Which of 17 crystals that contain sulfur has a longitudinal speed of sound of 5.496 km/s, within 0.100 km/s? To answer this, MACE-MPA-0 calculations are run in MACE 0.3.16 on one candidate after another. The table below lists the candidates together with their mean atomic mass, which is already known.

```
candidate    structure  mean atomic mass (u)
ZrS            WC type                 61.64
ZrVS4               Pc                 45.07
MgZn7S8           P3m1                 46.15
Zn3Be2Se4S         R3m                 56.21
InCuSeS           Pmm2                 72.35
Sn3PbS4           R-3m                 86.45
Li6CS            P-6m2                 10.71
AlIn3S6             R3                 56.38
Al4Te2SeS           Pm                 59.27
YTlSeS             R3m                101.08
Mg2ZnS3           P3m1                 35.03
Ge2Sn4Se3S3       P2/m                 79.43
ZrHgS3            R-3c                 77.60
Cd2SO           P4/mmm                 68.22
MnZnSeS             Cm                 57.84
MnCd3S4           Pmm2                 65.05
HfSnS4             I-4                 70.91
```

Earlier results for crystals that contain sulfur indicate that a higher mean atomic mass mostly goes together with a lower longitudinal speed of sound. The choice of candidates was based on this.

1. For MgZn7S8, the first candidate, the longitudinal speed of sound is 5.320 km/s.
2. This is too low, so a crystal with a lower mean atomic mass is tried next: ZrVS4, whose mean atomic mass is 45.07 u. It gives 5.457 km/s.

This value meets the target within the tolerance, so this crystal is the one being looked for.